For Nd2TiZnO6 (P4/mmm), we search for the pressure that brings the volume per atom to 11.9 Å³. A result within 0.1 Å³ counts as a match. The method is MACE-MPA-0, and the program is MACE. The runs are limited to 0, 5, 10 and 15 GPa.

We start at 0 GPa. The result is 12.2 Å³.
The value so far is too high. We know that pressure lowers the volume per atom. So the next run used 10 GPa. It gave 11.6 Å³.
The last two runs give a linear estimate of about 5.0 GPa. The nearest available setting is 5 GPa. It gives 11.9 Å³.
So the target of 11.9 Å³ is met within the tolerance. It took three runs.